This memo describes a search for the share of Ge replaced by Si at which BaAlGeH (P3m1) has a density of 4.471 g/cm³, within 0.040 g/cm³. Each run is a calculation with PET-OMAD-S in UPET. Calculations can be run only at the following settings: 0, 33.3, 66.7 and 100 %.

At 100 %, the first calculation gives 3.944 g/cm³. The starting setting sat at the edge of what is available, and the value it produced is too low. That leaves only settings on one side. Running 66.7 % next gives 4.220 g/cm³. The straight line through the last two points crosses the target at about 36 %. Running at 33.3 %, the closest available setting, gives 4.491 g/cm³. With this result inside the tolerance, the search for 4.471 g/cm³ is complete after three runs.